This search covers 11 crystals with the rock-salt structure. The target is a maximum zone-centre phonon frequency without LO shift of 172.5 cm⁻¹, within 20.0 cm⁻¹, calculated with r2SCAN in GPAW for one candidate at a time. For each candidate, previous calculations provide the bulk modulus, as shown below.

```
candidate  bulk modulus (GPa)
AlAs                     90.7
BaO                      75.2
MgO                     166.3
NiH                     219.8
ScS                     105.3
LaS                      85.1
AlN                     273.6
NaBr                     22.6
HgS                      77.9
TaC                     335.3
GeC                     187.4
```

For crystals with the rock-salt structure, previous results indicate that the maximum zone-centre phonon frequency without LO shift is mostly higher where the bulk modulus is higher. Candidates are chosen accordingly.

The search begins with ScS. Its maximum zone-centre phonon frequency without LO shift is calculated as 315.2 cm⁻¹. This is too high, so a crystal with a lower bulk modulus is taken next: NaBr, whose bulk modulus is 22.6 GPa. It gives 141.2 cm⁻¹. This is too low, so a crystal with a higher bulk modulus is taken next: BaO, whose bulk modulus is 75.2 GPa. It gives 114.4 cm⁻¹. With BaO, the value moved the wrong way, despite the guide. The bulk modulus does not account for everything, and further candidates are calculated. As the value is below the target, AlAs is tried next, having a higher bulk modulus (90.7 GPa). It yields 172.9 cm⁻¹. This lies within the tolerance of the target, and the crystal is the one looked for. The search ends after four runs.